Finding the strain along [1-100] under uniaxial stress at which the uniaxial stress of Bi2Te2Se (R3m) is -0.412 GPa, within 0.080 GPa, took several PBE+D3(BJ) calculations in VASP, which I describe below. I should add that I can only run the calculations at -1.6, -0.8, +0.8 and +1.6 % and at nothing in between.

My starting point was +0.8 %, and the result there was 0.396 GPa.

Since the value was too high and more stretching needs more tensile stress, the sensible next step was -0.8 %. It gave -0.411 GPa. Since this lies within the tolerance, the search was complete after two runs.